**How share of Na replaced by Li controls the formation energy of Na3Sb (P6_3/mmc)**

Calculations in VASP with PBEsol are used here. They should find the share of Na replaced by Li at which Na3Sb (P6_3/mmc) reaches a formation energy of −0.5436 eV/atom, within 0.0100 eV/atom. We may pick from 0, 33.3, 66.7, 83.3 and 100 %. No other setting can be run.

First try: 100 %. This gives −0.6398 eV/atom. Because the first run sat at the end of the range and came out too low, only one side can be searched. 83.3 % is tried next. It yields −0.5878 eV/atom. A straight line through the last two runs reaches the target near 69 %. The closest available setting is 66.7 %. It gives −0.5412 eV/atom. It meets the tolerance. In total the search took three runs.